A survey of crystals that contain lithium in pursuit of a target minimum direct gap

Which of 13 crystals that contain lithium has a minimum direct gap of 3.87 eV, within 0.20 eV? The minimum direct gap is calculated with rSCAN in GPAW, one candidate at a time. Before these calculations, the structures were relaxed with a different method, PBE. Each candidate's mean atomic mass is known from the outset and appears in the table below.

```
candidate,structure,mean atomic mass (u)
NaLi2F3,I4/mmm,15.6
Na2LiGa3Se3S3,P31m,49.6
Li8ZrO6,R-3,16.2
LiBeP,P4/nmm,15.6
Li8HfO6,R-3,22.0
Li2Al2SiGe3O12,P1,25.3
Ca4LiGaAs4,Cm,53.7
Li5HfP3,C2/c,34.0
LiAlAs2O7,C2,26.9
LiGaAs2O7,C2,30.8
Li2S,antifluorite,15.3
LiInTl2Cl6,P-3m1,74.3
LiGaAsCl,I2_12_12_1,46.8
```

Earlier results for crystals that contain lithium show that those with a higher mean atomic mass mostly have a smaller minimum direct gap, and this guides the choice among the candidates.

The search starts with Li5HfP3, which gives 1.34 eV. The last result lies below the target, which points to a crystal with a lower mean atomic mass. Li2S, at 15.3 u, produces 4.86 eV. Linear estimation gives a mean atomic mass of about 20.6 u for the target. Among the candidates left, Li8HfO6 lies nearest at 22.0 u, and its result is 6.24 eV. The result for Li8HfO6 moved away from the target, against the rule of thumb, so the mean atomic mass is evidently not all that counts. The search continues. Since the value is too high, the next candidate should have a higher mean atomic mass. LiGaAs2O7, with 30.8 u, gives 3.24 eV. A linear estimate from the last two results gives a mean atomic mass of about 29.0 u. LiAlAs2O7 is nearest among those left. Its mean atomic mass is 26.9 u, and it gives 3.80 eV. With this value close to 3.87 eV, the search has found its crystal after five runs.